## Searching crystals that contain sulfur for a target volume per atom

The volume per atom should be 27.3 Å³, within 0.3 Å³. Candidates: 13 crystals that contain sulfur, calculated in turn with revPBE+D3(BJ) in CP2K 2026.2. Already available for all candidates is the mean atomic mass:

```json
[
  {"candidate": "In6Te2C3S (Cm)", "mean atomic mass (u)": 84.4},
  {"candidate": "Cd4Se3S (P-43m)", "mean atomic mass (u)": 89.8},
  {"candidate": "HgS (P3_221)", "mean atomic mass (u)": 116.3},
  {"candidate": "InPbS2 (P4/mmm)", "mean atomic mass (u)": 96.5},
  {"candidate": "In2S3 (R-3c)", "mean atomic mass (u)": 65.2},
  {"candidate": "SrS (rock salt)", "mean atomic mass (u)": 59.8},
  {"candidate": "Sn2SeS3 (Pmc2_1)", "mean atomic mass (u)": 68.8},
  {"candidate": "Zn5CdSeS5 (P3m1)", "mean atomic mass (u)": 56.5},
  {"candidate": "SnS2 (CdI2 type)", "mean atomic mass (u)": 60.9},
  {"candidate": "Cd2SeS (P-4m2)", "mean atomic mass (u)": 84.0},
  {"candidate": "Ba2Ag2CS (P-6m2)", "mean atomic mass (u)": 89.1},
  {"candidate": "Cd5Hg3Se4S4 (R3m)", "mean atomic mass (u)": 100.5},
  {"candidate": "MgCdS2 (P4/mmm)", "mean atomic mass (u)": 50.2}
]
```

Among crystals that contain sulfur, a higher mean atomic mass has mostly gone with a larger volume per atom in earlier results. The search uses this to pick candidates. The search starts at SrS, which gives a volume per atom of 26.8 Å³. The result is too low. Moving to a higher mean atomic mass, SnS2 at 60.9 u gives 21.5 Å³. The rule of thumb fails for SnS2: its result moved away from the target. So mean atomic mass is not the only factor. The search goes on. To bring the value up, Cd5Hg3Se4S4 is chosen for its higher mean atomic mass (100.5 u). Result: 27.1 Å³. This crystal is the one that was looked for, and the search ends.